In search of the right biaxial strain in the (0001) plane: the volume per atom of Si7Ge (R3)

For Si7Ge (R3), I searched for the biaxial strain in the (0001) plane that sets its volume per atom to 18.745 Å³, within 0.030 Å³, using Tersoff in LAMMPS 22 Jul 2025. I could only run the calculations at 0, +0.8, +1.6 and +2.4 %, so the answer has to come from those settings.

I began with +2.4 %, which gives 19.162 Å³. So far the value was too high. It is well established that stretching a crystal usually gives it more volume, so the next setting to try was +0.8 %, and it gave 18.811 Å³. The direction was right, the distance too short. At 0 %, further on, I get 18.637 Å³. Neither 0 % nor +0.8 % comes close enough, even though these neighbouring settings bracket the target of 18.745 Å³. Of the two, +0.8 % gets nearer, with 18.811 Å³. Drawing a straight line between their results, I estimate the target would be reached at about +0.50 %.